Using LDA in GPAW 26.7.0, candidates from 15 films that contain aluminium are calculated one after the other until one has an ionisation energy within 0.09 eV of 5.55 eV. Relaxation of the structures was done separately, with PBEsol, ahead of these runs. Previous calculations give these band gaps for the candidates.

```
candidate	crystal structure	film	band gap (eV)
Al2SbP(11-20)	R3m	10.3 Å	0.371
Al3B5As2N10(11-20)	–	7 Å, As at the surface	1.927
AlGa2P3(100)	Imm2	3.9 Å	1.891
AlGa2As2N(100)	I-4m2	3.7 Å	0.424
GaAlN2(110)	–	10 Å, Al at the surface	0.576
Y2Al3Ga5N10(11-20)	–	8 Å, Y at the surface	1.791
AlGaPN(11-20)	P3m1	7.0 Å	1.036
Al5InO9(0001)	–	13 Å, In at the surface	2.026
Al2Ga2In2As3P3(10-10)	–	7 Å, P at the surface	1.169
Al2GaP2N(100)	Imm2	9.0 Å	0.792
AlGaO3(001)	C2/m	11.1 Å	1.871
AlGa3O6(100)	–	12 Å, Al at the surface	2.552
AlGa2As2P(010)	Imm2	11.9 Å	0.920
Al5As2P3(010)	Imm2	9.8 Å	0.927
AlCuSe2(110)	I-42d	3.9 Å	2.399
```

Among films that contain aluminium, a larger band gap has mostly gone with a higher ionisation energy in earlier results, so the choice is made with that in mind.

For Al2SbP(11-20), the first candidate, the calculated ionisation energy is 5.16 eV. Too low. Next is Al2GaP2N(100), which has a larger band gap (0.792 eV), giving 5.40 eV. A linear estimate from the last two results places the target near a band gap of 1.055 eV. The closest remaining candidate is AlGaPN(11-20) (1.036 eV), which gives 5.53 eV. That matches the target within tolerance, and the search ends with this crystal.